**A crystal with the wanted volume per atom among crystals of space group P4mm**

We search 13 crystals of space group P4mm for one with a volume per atom of 11.3 Å³, give or take 0.7 Å³, running LDA in CP2K for one candidate at a time.

The mean atomic mass is already known for every candidate:

| candidate | mean atomic mass (u) |
|---|---|
| AlCuO2 | 30.63 |
| In2SbAs | 106.58 |
| ZnCu3O4 | 40.00 |
| ZrTiSn2O6 | 47.25 |
| MgCdPb2O4 | 76.89 |
| Mg2Co3Ni3C2 | 42.55 |
| AlIn4Sb4As | 104.82 |
| Al2CuAg | 56.34 |
| CdSnO2 | 65.78 |
| SnPb3Se4 | 132.02 |
| InCuO2 | 52.59 |
| KTi2PC | 35.56 |
| ScInPI | 79.41 |

Earlier results for crystals of space group P4mm show that those with a higher mean atomic mass mostly have a larger volume per atom. This guides the choice of candidates.

Starting candidate ZrTiSn2O6. Result: 13.0 Å³. The result lies above the target. Next is ZnCu3O4, whose mean atomic mass is lower (40.00 u), and it yields 11.1 Å³. That settles it. This crystal is the one sought, found after two runs.